From 10 crystals that contain strontium, a crystal is to be identified whose formation energy is -2.36 eV/atom, within 0.10 eV/atom. The formation energy is obtained one candidate at a time from PBE calculations in SIESTA.

The values of volume per atom from earlier calculations are collected in the following table.

| candidate | structure | volume per atom (Å³) |
|---|---|---|
| BaSr2Zr3O9 | Cmmm | 14.76 |
| Sr2HfO4 | Pbam | 15.24 |
| SrNb2PbO6 | P4/mmm | 13.57 |
| Sr2InSbN4 | C2/m | 15.22 |
| Sr2CaTi3O9 | Cmmm | 12.07 |
| Sr2ZrSnO6 | Fm-3m | 14.35 |
| Ba4Sr | I4/m | 55.50 |
| SrLa4PbO8 | Amm2 | 18.12 |
| SrAl2Si2 | P-3m1 | 22.83 |
| Sr2SO | P4/mmm | 23.34 |

Among crystals that contain strontium, a larger volume per atom has in earlier results mostly gone with a higher formation energy, and the search is guided accordingly. The first crystal calculated is BaSr2Zr3O9, with a result of -3.39 eV/atom. The result lies below the target. The next choice is therefore Sr2SO, whose volume per atom of 23.34 Å³ is larger. Its result is -2.38 eV/atom. The result matches the target of -2.36 eV/atom within the tolerance, so this crystal is the one looked for, found after two runs.